Calculations with LDA in VASP were used to establish the strain along [001] under uniaxial stress at which Tl2TeCl6 (Fm-3m) attained a uniaxial stress of -0.307 GPa, with a tolerance of 0.040 GPa. The grid of settings comprised -2, -1, +1 and +2 % only.

The first run, at -1 %, gave -0.231 GPa. Because more stretching needs more tensile stress, and the result up to that point was too high, -2 % was chosen next. It gave -0.440 GPa. The settings -2 % and -1 % are neighbours, and the target of -0.307 GPa lay between their results. Neither result fell within the tolerance, so the search ended without a match. The closest was -1 % at -0.231 GPa. A linear estimate between the two put the target near -1.4 %.